# The transverse speed of sound across crystals that contain aluminium: a search for a set value

Among 12 crystals that contain aluminium, one with a transverse speed of sound of 4.143 km/s to within 0.080 km/s is sought. Candidates are calculated one after another, using PET-OMat-S in UPET.

The candidates and their volume per atom, known from earlier calculations, are as follows.

```
candidate,structure,volume per atom (Å³)
AlFeAsN,P3m1,15.8
TiNbAl2,Pmmm,16.5
TiTaAl2C4,C2/m,10.3
Al3Ni2Rh,P4/mmm,12.6
Ti4AlSiC2,P-6m2,13.5
AlGa2InSb4,Cm,31.6
AlCuRh,P3m1,13.7
Al3GaIn2P6,P3m1,22.6
Cr2Al,I4/mmm,12.9
AlGa3Au2P6,Cm,20.9
AlGaIn2Sb4,R3m,33.3
MnZnAlCu,P4mm,13.2
```

The selection relies on a trend seen in earlier results for crystals that contain aluminium: a larger volume per atom mostly accompanies a lower transverse speed of sound.

Starting with AlGa3Au2P6, the calculated transverse speed of sound is 2.170 km/s. This is below the target, so a crystal with a smaller volume per atom is taken next: TiTaAl2C4, with a volume per atom of 10.3 Å³. It gives 4.088 km/s. The result agrees with the target of 4.143 km/s within the tolerance, and this crystal is therefore the one that was sought.